For 9 films that contain niobium, the work function is computed candidate by candidate with PBE in the unnamed code until one reaches 3.518 eV within 0.030 eV.

Previously calculated mean nearest-neighbour distances for all candidates are as follows.

| candidate | crystal structure | film | mean nearest-neighbour distance (Å) |
|---|---|---|---|
| NbC(10-10) | NiAs type | 21.6 Å | 2.2196 |
| Ta2NbGe6(001) | C222 | 20.4 Å | 2.6399 |
| Nb3VC2(11-20) | P3m1 | 7.7 Å | 2.0748 |
| YNbBe2Si2(11-20) | P-3m1 | 7.5 Å | 2.3684 |
| ScNbB2(100) | Pmn2_1 | 6.3 Å | 2.0480 |
| Nb2AlC(10-10) | P6_3/mmc | 5.4 Å | 2.2926 |
| NbReSi(10-10) | P-62m | 11.9 Å | 2.5248 |
| TaNbCN(11-20) | R3m | 6.3 Å | 2.0932 |
| TaNb2P3(11-20) | P-6m2 | 8.3 Å | 2.4937 |

The selection is guided by earlier results for films that contain niobium: in these, mean nearest-neighbour distance and work function mostly increase together.

Starting with Nb2AlC(10-10), the work function is 4.284 eV. Since the result is too high, the next candidate has a smaller mean nearest-neighbour distance. ScNbB2(100), with 2.0480 Å, gives 3.506 eV. As this result lies within tolerance of the target value, this crystal is the one sought.